For TiSiC2 (Cm), we search for the pressure that brings the lattice parameter c to 5.569 Å, allowing a deviation of 0.003 Å. All runs use r2SCAN in the unnamed plane-wave code. Only the following settings are available for runs: 0, 1.5, 3 and 6 GPa.

A first calculation at 0 GPa yields 5.586 Å. Here pressure usually shortens the lattice parameters. With the value so far too high, that places the next run at 3 GPa, and the result there is 5.558 Å. If the value changes linearly, the target lies at about 1.8 GPa. So we take 1.5 GPa, the nearest setting, and find 5.571 Å. We have reached the target of 5.569 Å within the tolerance, which ends the search.

The table below lists every run described above, in the order in which it was carried out.

| pressure (GPa) | c (Å) |
|---|---|
| 0 | 5.586 |
| 3 | 5.558 |
| 1.5 | 5.571 |